Setting the mean nearest-neighbour distance of Ba2TaBiO6 (C2/m) by means of biaxial strain in the (100) plane

Runs with PET-OMAD-S in UPET 0.3.1 are used to find the biaxial strain in the (100) plane at which Ba2TaBiO6 (C2/m) reaches a mean nearest-neighbour distance of 2.1577 Å. A deviation of up to 0.0008 Å is accepted. Calculations are available only at -1.5, -1, -0.5 and 0 %.

A first calculation at -1.5 % yields 2.1479 Å. A result that is too low calls for a change of setting. The change is chosen because stretching a crystal usually moves its atoms apart. -1 % is taken next. It yields 2.1529 Å.

The straight line through the last two points gives -0.52 %. The nearest possible setting is -0.5 %. There the value is 2.1580 Å. The target of 2.1577 Å is met at -0.5 %, with 2.1580 Å. In total, three runs were needed.